The aim here is to find the biaxial strain in the (001) plane at which TiSi3C4 (P-4m2) attains a minimum direct gap of 1.61 eV, to within 0.01 eV. The answer comes from calculations with r2SCAN, run in GPAW. Within this study, a crystal can be computed at -2, -1, 0, +1 and +2 % only.

The search begins at 0 %, where the result is 1.67 eV. Too high, then, though one run cannot tell which way to adjust. A second run at -1 % produces 1.65 eV. Drawing a straight line through the last two points places the target near -3.0 %. The run is made at -2 %, the nearest possible setting, and returns 1.61 eV. The value is acceptably close to 1.61 eV, and no further runs are required.

The table below lists every run described above, in the order in which the runs were carried out.

| strain (%) | minimum direct gap (eV) |
|---|---|
| 0 | 1.67 |
| -1 | 1.65 |
| -2 | 1.61 |